The aim was to find the biaxial strain in the (0001) plane at which the strain normal to the plane of GeSb2S4 (R3m) reached -0.845 %, within 0.200 %. Calculations with rev-vdW-DF2 in VASP were used to answer this. Runs were possible only at the following settings: -1.6, -0.8, +0.8 and +1.6 %.

Starting at -0.8 %, the calculated value was 0.950 %. At this point the result was too high. It is known that a crystal that is stretched in a plane usually gets thinner across it. The search therefore moved to +1.6 %, which gave -1.748 %. From the last two runs, a linear estimate placed the target near +0.80 %. The nearest available setting, +0.8 %, gave -0.861 %. The result lay close enough to the target of -0.845 %, so the search stopped here.